Adjusting the biaxial strain in the (001) plane to obtain a chosen volume per atom for GaP (zinc blende)

At which biaxial strain in the (001) plane does the volume per atom of GaP (zinc blende) come to 20.513 Å³, within 0.060 Å³? This question is answered here with MACE-MPA-0 calculations in MACE. Only the settings -2.4, -1.2, 0, +1.2 and +2.4 % were available for the runs.

Starting at -1.2 %, the calculation returns 20.620 Å³.

It is known that stretching a crystal usually gives it more volume. As the current value was too high, this pointed towards -2.4 %, and that run returned 20.340 Å³. Neither -2.4 % nor -1.2 % meets the tolerance, although the target of 20.513 Å³ lies between their results and the two settings are neighbours. The closest result is 20.620 Å³, from -1.2 %. Drawing a straight line between both results gives about -1.7 % for the target.